### Finding the biaxial strain in its plane that gives CdPbBr4 (single layer) the wanted film height

The question is simple to state: what biaxial strain in its plane gives CdPbBr4 (single layer) a film height of 3.270 Å, to within 0.004 Å? Calculations with PBEsol in GPAW 26.7.0 provide the answer. The settings at which I am able to carry out runs are -0.5, 0, +0.5 and +1 %.

I start with a run at 0 % and obtain 3.297 Å. Since the result lies above the target and one run says nothing about the direction, I add a run at +0.5 %, which gives 3.270 Å. This is within the tolerance, so the search ends here.